**Control of the density of KMg4As2P (P4/mmm) by the pressure**

Calculations with PBEsol in Quantum ESPRESSO 7.5 are used to find the pressure that brings the density of KMg4As2P (P4/mmm) to 3.03 g/cm³, within 0.02 g/cm³. Calculations are available only at the following settings: 0, 1, 2, 3 and 4 GPa.

The search begins at 0 GPa, with a result of 2.72 g/cm³.

Because pressure raises the density and the value so far is too low, 1 GPa is the setting to try next. It gives 2.82 g/cm³.

A straight line through the two latest runs gives about 3.1 GPa. Rounded to the nearest setting, 3 GPa, the run yields 2.97 g/cm³.

By a linear estimate, the target lies at about 3.8 GPa. The next run uses the nearest available setting, 4 GPa, and gives 3.03 g/cm³.

This is within the tolerance, which ends the search after four runs.

The runs described above are listed below in the order in which they were made.

| pressure (GPa) | density (g/cm³) |
|---|---|
| 0 | 2.72 |
| 1 | 2.82 |
| 3 | 2.97 |
| 4 | 3.03 |